Crystals that contain titanium: search by Debye temperature

This search goes through 14 crystals that contain titanium until one reaches a Debye temperature of 709.47 K within 20.00 K. Calculations use GFN1-xTB in tblite 0.8.0, one candidate at a time. Earlier calculations give the following values of volume per atom for the candidates.

```
candidate,structure,volume per atom (Å³)
TiIr7,Fm-3m,15.0
HfTi3CN3,P4mm,9.7
TiC,zinc blende,12.0
TiSi4GeN8,I-4,10.7
Ti5CN4,C2/m,9.3
Ti3CN2,C2/c,9.4
TiVCN,P4/mmm,8.8
TiS2,Fd-3m,18.8
TiS2,Pa-3,16.5
Ti4GeC3,P-43m,15.0
ZrTi5C2N2,C2,11.6
HfTi3C2N2,Pmmm,10.0
TiSi3C4,P-4m2,11.3
Ti4C3N,Pm-3m,9.7
```

For crystals that contain titanium, earlier results link a larger volume per atom to a lower Debye temperature in most cases. This trend guides which candidate is tried next.

The search begins with TiS2 (Pa-3), whose Debye temperature is 536.69 K. Too low. The next candidate, TiC, has a smaller volume per atom of 12.0 Å³ and gives 465.26 K. TiC goes against the rule of thumb: its result is further from the target, so other factors besides the volume per atom matter. Since the value is too low, we choose TiVCN, whose volume per atom is smaller at 8.8 Å³. The result is 700.19 K. The search therefore ends here, with this crystal as the one sought.